To find the biaxial strain in the (001) plane at which the in-plane stress of TiO2 (P2_1/c) comes to 5.97 GPa within 0.70 GPa, we ran PBEsol calculations in VASP. Calculations could be set up at -1.6, -0.8, +0.8 and +1.6 % and at no other settings.

A first run was made at -0.8 % and gave -3.48 GPa. Because more stretching needs more tensile stress and the last result was too low, the next setting followed directly: +1.6 %. Its run gave 6.10 GPa. This was close enough to 5.97 GPa, which ended the search after two runs. Exactly 5.97 GPa would lie at about +1.567 %, interpolated between the runs.